The isotropic strain at which BeTe (zinc blende) reaches a target band gap

The task: find the isotropic strain at which BeTe (zinc blende) has a band gap of 1.69 eV, to within 0.01 eV. We compute with LDA in the unnamed plane-wave code. Only -3, -2.5, -2, -1.5, -1, -0.5, 0, +0.5, +1, +2 and +3 % are available as settings for the runs.

A first run at 0 % returns 1.79 eV. The value is too high. A single run cannot show the direction, so a second run at +2 % follows and gives 1.93 eV. Through the last two results, a straight line hits the target near -1.43 %. At -1.5 %, the nearest setting we can use, we get 1.68 eV. We accept this result, since it falls within the tolerance around the target 1.69 eV. The search ends after three runs.